**Zn2HgTe2Se (P3m1): minimum direct gap controlled by biaxial strain in the (10-10) plane**

Calculations with r2SCAN, carried out in the unnamed plane-wave code, are used to find the biaxial strain in the (10-10) plane that brings the minimum direct gap of Zn2HgTe2Se (P3m1) to 0.19 eV, within 0.01 eV. The data cover the settings 0, +1.5, +3 and +4.5 % and no others.

A first calculation at +3 % returns 0.24 eV.

This is too high. A single run does not show which way to go, so a second run is made at +1.5 %. It gives 0.35 eV.

Going the other way, to +4.5 %, gives 0.18 eV.

That result meets the target of 0.19 eV within the tolerance, so no further runs are needed.

By interpolation, the setting for exactly 0.19 eV is about +4.25 %.

In the table that follows, each run is given in the order it was carried out.

| strain (%) | minimum direct gap (eV) |
|---|---|
| 3 | 0.24 |
| 1.5 | 0.35 |
| 4.5 | 0.18 |